# Search of crystals of space group P2/m for a crystal of given Debye temperature

Using PET-OMat-S in UPET, I calculate the Debye temperature of one candidate at a time, looking among 9 crystals of space group P2/m for a value of 310.02 K within 20.00 K.

Earlier calculations supply the following mean nearest-neighbour distances for the candidates.

| candidate | mean nearest-neighbour distance (Å) |
|---|---|
| ZnCo3F8 | 2.054 |
| Pb4Te2SeS | 3.120 |
| Sc2AlGa3N6 | 2.131 |
| HfCr2AlN4 | 2.084 |
| Ge4Te2SeS | 2.842 |
| Mg3Zn3N4 | 1.981 |
| Sn4Te2SeS | 3.035 |
| TiNi2RuSi8 | 2.369 |
| Zr2TiN3 | 2.211 |

Within crystals of space group P2/m, earlier results link a larger mean nearest-neighbour distance to a lower Debye temperature in most cases. I let this steer the search.

The first candidate is Pb4Te2SeS, and its Debye temperature comes out as 174.41 K. Since the value falls short, I move to a smaller mean nearest-neighbour distance and choose Ge4Te2SeS (2.842 Å). The result is 266.26 K. Below the target, so the next candidate should have a smaller mean nearest-neighbour distance. TiNi2RuSi8, at 2.369 Å, gives 465.45 K. The search closes without a hit. Aiming at 310.02 K, I expected the wanted mean nearest-neighbour distance to fall between 2.369 Å and 2.842 Å, following the results so far and the search rule. No candidate left untried falls in that range. My closest result was 266.26 K, for Ge4Te2SeS.